# Dependence of the lattice parameter c of Mg3Zn2O5 (I4/mmm) on pressure

This experiment determines, with PET-OMat-S in UPET, the pressure at which Mg3Zn2O5 (I4/mmm) has a lattice parameter c within 0.04 Å of 21.48 Å. Only the settings 0, 5, 10 and 20 GPa are available for the calculations.

An initial run at 10 GPa returns 21.08 Å. At this stage the result is too low, and pressure usually shortens the lattice parameters. Setting 5 GPa is therefore run next. It gives 21.26 Å. Drawing a straight line through the two latest results puts the target near -1.1 GPa, so the next run is at 0 GPa. It gives 21.47 Å. With this result inside the tolerance, the search is concluded.